Which of 16 crystals that contain copper has a mean nearest-neighbour distance of 2.18 Å, within 0.03 Å? We calculate the mean nearest-neighbour distance one candidate at a time with PBEsol in Quantum ESPRESSO.

The known mean atomic mass of every candidate appears in the following table.

| candidate | structure | mean atomic mass (u) |
|---|---|---|
| CaCu2Sb2 | P-3m1 | 82.14 |
| Cu7Ag2Pd3 | P-4m2 | 81.65 |
| ZnCu2O4 | I4_1/amd | 36.64 |
| CuS2 | Pa-3 | 42.56 |
| BaCu2S2 | I4/mmm | 65.71 |
| CuPdSn | I4/mmm | 96.23 |
| Co2NiCu | R-3m | 60.03 |
| CuSe | P4_2/mmc | 71.26 |
| CuPt7 | Fm-3m | 178.64 |
| Ti2GaCu | P4/mmm | 57.25 |
| LiCu3O2 | Pn-3m | 38.26 |
| Al3NiCuRu | P4mm | 50.71 |
| NaCuI2O6 | Pc | 43.63 |
| CaCu2Si2 | Fmmm | 44.67 |
| SrCu2O3 | Cmmm | 43.78 |
| CuWPb2O6 | I4/m | 75.78 |

Among crystals that contain copper, a higher mean atomic mass mostly goes with a larger mean nearest-neighbour distance, according to earlier results. This guides which candidate we try.

Our first calculation, for Co2NiCu, yields 2.45 Å. We need a lower result, so we take LiCu3O2, with a lower mean atomic mass of 38.26 u. The calculation gives 2.16 Å. The search therefore ends with this crystal as the one we are looking for.